The task is to find which of 11 crystals with the fluorite structure reaches an elastic constant C12 of 138 GPa ±5 GPa. Candidates are run one by one with PET-OMat-S in UPET.

Here are the candidates with their formation energy, taken from earlier calculations:

| candidate | formation energy (eV/atom) |
|---|---|
| CoCu2 | 0.665 |
| TiAl2 | 0.223 |
| FeCu2 | 0.644 |
| CuW2 | 1.088 |
| PtSn2 | -0.454 |
| MnAl2 | 0.065 |
| NiAs2 | -0.117 |
| NiW2 | 0.773 |
| ScH2 | -0.686 |
| LuH2 | -0.698 |
| CrH2 | 0.033 |

The choice uses a trend from earlier results for crystals with the fluorite structure: where the formation energy is higher, the elastic constant C12 is mostly higher too.

First candidate ScH2, result 74 GPa. Too low. A higher formation energy should help, so the next candidate is CrH2, with a formation energy of 0.033 eV/atom. It gives 138 GPa. So this one matches 138 GPa, and the search ends here.